## Search over biaxial strain in the (111) plane for a chosen volume per atom of CdS (zinc blende)

At which biaxial strain in the (111) plane does the volume per atom of CdS (zinc blende) come to 24.56 Å³, within 0.05 Å³? This was determined from revPBE+D3(BJ) calculations in GPAW 26.7.0. The available settings are limited to -1, 0, +1 and +2 %.

The first run, at 0 %, gives 24.69 Å³. The value so far is too high. Since stretching a crystal usually gives it more volume, the next run uses -1 %, which gives 24.44 Å³. The closest result is 24.44 Å³, obtained with -1 %, and it is still outside the tolerance. The target of 24.56 Å³ lies between the results for -1 % and 0 %, which are neighbouring settings, so no further setting can be tried. Linear interpolation gives about -0.5 % as the point where the target would be reached.